### Finding the biaxial strain in the (001) plane that gives Ti3WSi4 (Pmm2) the wanted density

The aim is to locate the biaxial strain in the (001) plane for which Ti3WSi4 (Pmm2) has a density of 6.172 g/cm³, accurate to 0.006 g/cm³, and VASP 6.6.1 calculations at the PBE level serve this purpose. Calculations are available only at -1, -0.5, 0, +0.5 and +1 %, so the answer has to be drawn from these settings.

The opening run is made at 0 % and returns 6.119 g/cm³.

The result so far was too low, and since stretching a crystal usually lowers its density, the next run used -0.5 %, which gave 6.148 g/cm³.

On a linear estimate the target lies at about -0.91 %, and at -1 %, the nearest setting available, one obtains 6.173 g/cm³.

This value is within the tolerance of the target, so no further runs were needed, and the search was complete after three runs.